### Screening crystals of space group Pmm2 for a target volume per atom

Sequential PBE calculations in VASP 6.6.1 are used to identify, among 14 crystals of space group Pmm2, a crystal with a volume per atom of 13.51 Å³ within 0.60 Å³.

Prior values of mean atomic mass for every candidate are given in the table below.

<table>
<tr><th>candidate</th><th>mean atomic mass (u)</th></tr>
<tr><td>AlGaInN3</td><td>42</td></tr>
<tr><td>Cd3FeAg12</td><td>105</td></tr>
<tr><td>KYPt2As2</td><td>111</td></tr>
<tr><td>Zn3CdTeS3</td><td>67</td></tr>
<tr><td>Sr2TaBiO6</td><td>66</td></tr>
<tr><td>Zr2HfVN4</td><td>58</td></tr>
<tr><td>Ba3FeHg10</td><td>177</td></tr>
<tr><td>LiZrNbAu</td><td>97</td></tr>
<tr><td>HfTi2NbN4</td><td>53</td></tr>
<tr><td>Ti2V3Mo3</td><td>67</td></tr>
<tr><td>Fe2Ni2PdIr3</td><td>114</td></tr>
<tr><td>Zr2TiVSi4</td><td>49</td></tr>
<tr><td>AlGaBiP</td><td>84</td></tr>
<tr><td>Sr2TiSnO6</td><td>44</td></tr>
</table>

The selection is guided by earlier results for crystals of space group Pmm2: in these, mean atomic mass and volume per atom mostly increase together.

1. The first candidate, AlGaBiP, gives a volume per atom of 26.48 Å³.
2. The next candidate, Sr2TiSnO6, has a lower mean atomic mass of 44 u, chosen because the last result was too high. Its result is 13.18 Å³.

The crystal therefore matches the target of 13.51 Å³ within tolerance, after two runs.